Using VASP 6.6.1 with PBE+D3(BJ), we determined which pressure brings the density of Ga3Se3N (P-62m) to 4.63 g/cm³, allowing a deviation of 0.05 g/cm³. Runs are available at 0, 1.5, 3 and 4.5 GPa and at no other settings.

Starting at 0 GPa, we obtain 3.90 g/cm³.

The value obtained so far is too low. Since pressure raises the density, the next run was made at 1.5 GPa, which gives 4.35 g/cm³.

A straight line through the last two runs reaches the target at about 2.4 GPa. The nearest available setting is 3 GPa, which gives 4.65 g/cm³.

As this falls within the tolerance, the search stops, having taken three runs in total.